Calculations with r2SCAN+rVV10 in the unnamed plane-wave code are used to search 15 crystals of two elements for one with a band gap of 4.0 eV, within 0.2 eV. Only one candidate is calculated at a time.

The following values of the shortest interatomic distance are available from earlier calculations.

\begin{tabular}{lrr}
\hline
candidate & structure & shortest distance (Å) \\
\hline
CrCl3 & R-3 & 2.345 \\
YCl & R-3m & 2.753 \\
PbO2 & CdI2 type & 2.205 \\
Bi2Se3 & tetradymite & 2.853 \\
BN & P6\_3/mmc & 1.443 \\
SnO & Cmce & 2.136 \\
TiSe2 & CdI2 type & 2.549 \\
NiI2 & R-3m & 2.737 \\
MoSe2 & 2H-MoS2 type & 2.528 \\
Bi2Te3 & tetradymite & 3.061 \\
NiTe2 & CdI2 type & 2.575 \\
PtSe2 & CdI2 type & 2.516 \\
MgH2 & CdCl2 type & 1.963 \\
BN & R3m & 1.444 \\
CrCl3 & C2/m & 2.344 \\
\hline
\end{tabular}

Earlier results for crystals of two elements show that those with a larger shortest interatomic distance mostly have a smaller band gap. This is used to guide the choice of the next candidate. A first calculation is made for PtSe2, giving 0.0 eV. A value below the target calls for a crystal with a smaller shortest interatomic distance. The choice falls on BN (P6_3/mmc) (1.443 Å), which yields 4.7 eV. The linear estimate from the last two results is a shortest interatomic distance of about 1.603 Å. Since BN (R3m), at 1.444 Å, is the closest candidate remaining, it is calculated next, giving 4.6 eV. The value lies above the target. A candidate with a larger shortest interatomic distance is therefore needed, and MgH2, with 1.963 Å, is calculated, giving 3.9 eV. This result is within the tolerance of the target, so the search among the crystals is complete.